The aim is to find the biaxial strain in the (001) plane that brings the density of Al6CoPtRu4 (P4/mmm) to 8.747 g/cm³, with a tolerance of 0.010 g/cm³. Runs were done with PBEsol in VASP 6.6.1. The available settings are limited to -1, -0.5, 0, +0.5 and +1 %.

At 0 %, a value of 8.699 g/cm³ is obtained. The value so far is too low. Since stretching a crystal usually lowers its density, the next run uses -1 %, which gives 8.797 g/cm³. A linear estimate from the last two runs puts the target at about -0.49 %. The closest setting available, -0.5 %, was used and gives 8.748 g/cm³. The result is close enough to the target of 8.747 g/cm³, and three runs were needed in total.